The biaxial strain in the (001) plane that brings the mean nearest-neighbour distance of ReMoTe2S2 (Imm2) to 2.5062 Å ± 0.0006 Å is sought, using PBE in VASP. Only the following settings are available for runs: -1.5, 0, +1.5 and +3 %.

The search begins at -1.5 %, with a result of 2.5003 Å. Stretching a crystal usually moves its atoms apart. As the value is too low, +1.5 % is the next setting to try. It gives 2.5081 Å.

Next is 0 %, between -1.5 % and +1.5 %, which bracket the target. It gives 2.5049 Å. Look at 0 % and +1.5 %. No other setting lies between them. The target of 2.5062 Å falls between their results. But both results miss the tolerance. So the search ends with 0 % as the closest, at 2.5049 Å. Drawing a straight line between the two results gives about +0.6 %.